### Search over biaxial strain in the (001) plane for a wanted mean nearest-neighbour distance of Mg2C3 (Pnnm)

The biaxial strain in the (001) plane at which the mean nearest-neighbour distance of Mg2C3 (Pnnm) reaches 1.680 Å, within 0.001 Å, was determined by calculations with PBEsol in VASP 6.6.1. Only -2, -1, 0, +1 and +2 % are available as settings for these runs.

First, a run at -2 % was made, giving 1.661 Å. The run so far gave a value that is too low, and stretching a crystal usually moves its atoms apart. This points towards 0 %, which was run next and gave 1.673 Å. A straight line through the last two results gives about +1.2 % for the target. The nearest available setting is +1 %, which gave 1.680 Å. With this result the target of 1.680 Å is reached within the tolerance, and the search was ended after three runs.

All runs described above are listed below in the order in which they were made.

| strain (%) | mean nearest-neighbour distance (Å) |
|---|---|
| -2 | 1.661 |
| 0 | 1.673 |
| 1 | 1.680 |